## Finding the right biaxial strain in the (0001) plane for a chosen band gap in GeBi3SbS7 (P3m1)

We set out to find which biaxial strain in the (0001) plane gives GeBi3SbS7 (P3m1) a band gap of 0.55 eV, within 0.01 eV, by calculating with rev-vdW-DF2 in VASP. Only certain settings are open to the calculations here, namely -3, -2, -1 and 0 %.

We begin at 0 %, which yields 0.52 eV.

The search began at an extreme setting, and the result came out too low. That leaves settings on one side only. Trying −1 % next gives 0.57 eV.

No setting meets the target of 0.55 eV. It lies between the values for the adjacent settings −1 % and 0 %, and both fall outside the tolerance. −1 % comes closest, with 0.57 eV. A simple linear interpolation puts the crossing point at around −0.6 %.